The question is which of 11 crystals of space group I-4 has a band gap of 2.20 eV, within 0.09 eV. It is answered by calculating the band gap of the candidates one by one, with MS2 in VASP. For the relaxation of the crystal structures, which was done before these calculations, PBEsol had been used. Before the search is started, the mean atomic mass is known for every candidate, as shown below.

```
candidate   mean atomic mass (u)
Cu2SnPbTe4                   120
CaMgTe2Se8                    79
LiIn2CuSe4                    77
Si4GeC5                       25
HfSi5N8                       31
MgAg2SiTe4                    97
MgAg2SiS4                     50
Au2SnPbTe4                   154
MgAg2SiSe4                    73
Si4SnC5                       29
MgAg2SiO4                     42
```

In earlier results for crystals of space group I-4, crystals with a higher mean atomic mass mostly showed a smaller band gap. Candidates are therefore picked with this trend in mind.

First, MgAg2SiTe4 is calculated, and a value of 1.25 eV is found.

The result lies below the target. For this reason MgAg2SiSe4 is taken next, as its mean atomic mass is lower (73 u). A value of 1.52 eV is obtained.

The value is too low. The next candidate is therefore MgAg2SiS4, whose mean atomic mass of 50 u is lower, and 2.18 eV is found for it.

The target, 2.20 eV, is met within the tolerance, so the search ends with this crystal after three runs.